Finding a crystal with a given density among crystals that contain oxygen

The aim is to find which of 14 crystals that contain oxygen has a density of 4.5 g/cm³, within 0.1 g/cm³. The density is calculated with SevenNet-0 in SevenNet, one candidate at a time. The following table lists the candidates together with their known mean atomic mass.

| candidate | mean atomic mass (u) |
|---|---|
| SrCaTaGaO6 (I-4) | 47.4 |
| Zr2HfTiO8 (C222) | 44.7 |
| SrSnO3 (Imma) | 50.9 |
| Zr2SnPbO6 (R3m) | 60.4 |
| Ba4ZrHfNb2O12 (P4/mmm) | 59.8 |
| FeI3O9 (P6_3) | 44.7 |
| ZrSnO4 (P2_1/c) | 45.7 |
| Cd2SeO (R-3m) | 79.9 |
| Na2IrO3 (C2/m) | 47.7 |
| Bi2O3 (R-3c) | 93.2 |
| ZrSiGeO6 (P2) | 32.0 |
| SnSiO4 (I4_1md) | 35.1 |
| NbCu2SbO6 (R-3) | 43.8 |
| KNbO3 (cubic perovskite) | 36.0 |

Earlier results for crystals that contain oxygen show that those with a higher mean atomic mass mostly have a higher density. This trend guides the choice of the next candidate. Starting with SrCaTaGaO6, we obtain 6.4 g/cm³. The value is above the target. The next candidate therefore has a lower mean atomic mass: ZrSiGeO6, at 32.0 u, gives 2.8 g/cm³. A straight line through the last two results puts the target at a mean atomic mass of about 39.3 u. Of the candidates left, KNbO3 (36.0 u) comes nearest, and it gave 4.5 g/cm³. That value is close enough to the target of 4.5 g/cm³, so this crystal is the one sought.